Zr4CN3 (Cmmm), volume per atom. Want 11.969 Å³, within 0.010 Å³. Will scan strain along [001] under uniaxial stress. PET-OMAD-S calculations in UPET. We can compute at -2, -1, 0, +1 and +2 % and at no other settings.

Initial setting 0 %. Got 12.020 Å³. So far the value is too high. We know that stretching a crystal usually gives it more volume. That points to -2 %, which gives 11.906 Å³. A line through the last two points hits the target near -0.9 %. Closest option is -1 %. Got 11.963 Å³. This meets the target of 11.969 Å³. Done after three runs.